Using SevenNet 0.13.0 with SevenNet-l3i5, a series of runs for BeSe (zinc blende) was made to locate the share of Be replaced by Mn that gives a shear modulus of 25.04 GPa to within 2.00 GPa. At 0, 25, 50, 75 and 100 %, and at no other setting, runs could be performed.

A value of 5.41 GPa is obtained in the first run, at 100 %. Here the opening run sat at a limit of the range and came out too low. The search therefore turns to the remaining side, where 50 % gives 25.01 GPa. With this value inside the tolerance, the search is complete.